**Setting the volume per atom of TaMoSe2S2 (P3m1) by variation of pressure**

Calculations with PBE+D3(BJ), performed in VASP 6.6.1, were used to establish at which pressure the volume per atom of TaMoSe2S2 (P3m1) came to 18.8 Å³ within a tolerance of 0.1 Å³. Runs were possible only at the following settings: 0, 1.5, 3, 4.5 and 6 GPa.

The search began at 0 GPa, where the result was 19.3 Å³.

The current value was too high, and because pressure lowers the volume per atom, the search turned to the side this implied. At 1.5 GPa the result was 18.8 Å³. As this was within the tolerance, the search stopped at that point.